Among 12 crystals that contain aluminium, we want one whose shear modulus is 79.91 GPa, within 4.00 GPa. The shear modulus comes from r2SCAN calculations in the unnamed plane-wave code, one crystal at a time.

For each candidate, the formation energy is known from earlier work. Here are the values.

| candidate | formation energy (eV/atom) |
|---|---|
| Al2AsP (P3m1) | −0.6827 |
| Al5Sb4As (I-4) | −0.3313 |
| Al6CoRh2Ru3 (Cmmm) | −0.8546 |
| Al3Ag (I4/mmm) | 0.0629 |
| AlIn (R-3m) | 0.2164 |
| GaAlAs2 (P-4m2) | −0.5437 |
| ScZnAlO4 (R3m) | −3.0119 |
| ZrAl6W (P4/mmm) | −0.3384 |
| ZrHf2AlN (Cmc2_1) | −1.0699 |
| GaAlN2 (P3m1) | −1.1358 |
| Al3GaO6 (R-3) | −2.9123 |
| AlCu2Ru (P-3m1) | 0.0895 |

Among crystals that contain aluminium, the shear modulus is mostly lower where the formation energy is higher. This is known from earlier results. We choose candidates with it in mind.

The first candidate is ZrAl6W. The calculation gives 100.87 GPa. The result is too high. Next comes a crystal with a higher formation energy. We take AlIn (0.2164 eV/atom) and get 4.93 GPa. A straight line through the last two results puts the target at a formation energy of about −0.2172 eV/atom. Of the crystals left, Al5Sb4As comes nearest, with −0.3313 eV/atom. It gives 34.60 GPa. After three runs, no crystal was found. The results point to a formation energy from −0.3384 eV/atom to −0.3313 eV/atom. None of the remaining candidates falls in this window. ZrAl6W came closest, at 100.87 GPa.